Calculations with PBE+D3(BJ) in VASP serve to find the pressure at which the mean nearest-neighbour distance of NbPCl (P-6m2) equals 2.473 Å within 0.001 Å. Calculations are available only at 0, 1.5, 3 and 6 GPa.

The initial run at 0 GPa yields 2.498 Å. The result is too high, and because pressure usually brings the atoms closer together, the search moves to 1.5 GPa, where the value is 2.491 Å. By a linear estimate from the last two runs, the target lies at about 5.4 GPa. The nearest setting, 6 GPa, yields 2.473 Å. This is close enough to the target, and three runs suffice.